### Finding the share of Ge replaced by Sn at which SiGe3 (P-4m2) reaches a target mean nearest-neighbour distance

The aim is the share of Ge replaced by Sn at which SiGe3 (P-4m2) has a mean nearest-neighbour distance of 2.6876 Å, to within 0.0100 Å. Calculations use PET-MAD-S 1.6 in UPET 0.3.1. The available settings are 0, 33.3, 66.7, 83.3 and 100 %. No other setting can be run.

A first run at 83.3 % yields 2.6590 Å. That lies below the target. To find the direction, a second run is made at 100 %, and it gives 2.6902 Å. This is within the tolerance. The search is complete after two runs. Exactly 2.6876 Å would fall near 98.6 %, interpolated from the runs.